In this section I try to find which of 11 point defects in crystals that contain selenium has a change in volume per atom of −0.425 % to within 0.100 %, calculating the change in volume per atom of one candidate after another with r2SCAN+D3(BJ) in VASP. Earlier calculations provide the distance to the site's neighbours of all the candidates, and these values are collected in the following table.

| candidate | crystal structure | defect | mean distance to neighbours (Å) |
|---|---|---|---|
| Sn3Se4S2 | P3m1 | Nb-doped, cell of 36 atoms | 2.565 |
| Mo2TeSeS2 | P3m1 | P-doped, cell of 24 atoms | 2.437 |
| Sn4SeS7 | Cm | 7.14% As | 2.724 |
| W2Se3S | P3m1 | Cl-doped, cell of 24 atoms | 2.534 |
| NbWSe3S | P3m1 | V-doped, cell of 24 atoms | 2.496 |
| ZrHfTeSe3 | P3m1 | S-doped, cell of 24 atoms | 2.535 |
| Ga2SeS | P-6m2 | 25% P | 2.264 |
| HfPtSe4 | P-3m1 | Sn-doped, cell of 24 atoms | 2.679 |
| Sb4Se3S3 | Pm | 16.7% As | 2.695 |
| Mo4Se7S | R3m | I-doped, cell of 24 atoms | 2.807 |
| Ga4Te3Se | P3m1 | 25% Cd | 2.752 |

Since earlier results for point defects in crystals that contain selenium show that a larger distance to the site's neighbours generally comes with a larger change in volume per atom, this was used as a guide in the search.

1. I started with Ga4Te3Se with 25% Cd, and its change in volume per atom comes out as 0.987 %.
2. Because the last result is too high, S-doped ZrHfTeSe3 was taken next, as its distance to the site's neighbours of 2.535 Å is smaller, and the calculation gives −1.257 %.
3. According to a straight line through the last two results, a distance to the site's neighbours of about 2.615 Å should meet the target. The closest of the remaining crystals is Nb-doped Sn3Se4S2, with 2.565 Å, which gives −0.428 %.

Since this result lies within the tolerance, this crystal is the one being looked for, and the search was complete after three runs.